## A search of crystals that contain zirconium for a prescribed density

The question considered here is which of 9 crystals that contain zirconium has a density of 4.7 g/cm³, within 0.2 g/cm³. The density is calculated for one candidate at a time with r2SCAN in VASP. The following table gives the mean atomic mass of every candidate, which is available beforehand:

```
candidate            mean atomic mass (u)
ZrTaCo4Si4 (Cmmm)                    62.0
ZrSi3Ge2C2 (Pm)                      43.1
ZrHf2TiSi4 (Pmm2)                    76.1
Zr2GeO6 (C222)                       39.0
ZrMo2 (cubic Laves)                  94.4
Zr2CN (C2/m)                         52.1
ZrSiC2 (Pm)                          35.8
Zr3Nb2C5 (I4/mmm)                    52.0
ZrHf2TiN4 (C2/m)                     69.0
```

For crystals that contain zirconium, previous results indicate that the density is mostly higher where the mean atomic mass is higher. The choice of the next candidate is based on this trend.

ZrMo2 is calculated first and gives 8.6 g/cm³. As the result exceeds the target, the next candidate should have a lower mean atomic mass. ZrHf2TiN4, with 69.0 u, gives 10.2 g/cm³. The result for ZrHf2TiN4 moved away from the target, contrary to the rule of thumb. The mean atomic mass is therefore not the only factor, and the search continues. Since the value is too high, ZrSiC2 is calculated next, its mean atomic mass (35.8 u) being lower. The result is 4.7 g/cm³. Since this result is within the tolerance, the crystal in question is the one looked for.